The aim of this numerical experiment is to find the biaxial strain in the (100) plane at which the density of Co5Cu2Ag (Pm) reaches 9.019 g/cm³, within 0.020 g/cm³, using MACE-MPA-0 calculations in MACE 0.3.16. The setup permits computations at -0.8, 0, +0.8 and +1.6 %, and no further settings are included in the series.

At 0 %, the starting point of the search, the result is 9.068 g/cm³. As the current result is too high and stretching a crystal usually lowers its density, the search continues on the side this indicates, with +0.8 %. That run gives 8.991 g/cm³. The target of 9.019 g/cm³ is bracketed by the results for 0 % and +0.8 %, two neighbouring settings, but both remain outside the tolerance. Of the two, +0.8 % comes closest with 8.991 g/cm³. Linear interpolation suggests that the target would be met at about +0.51 %.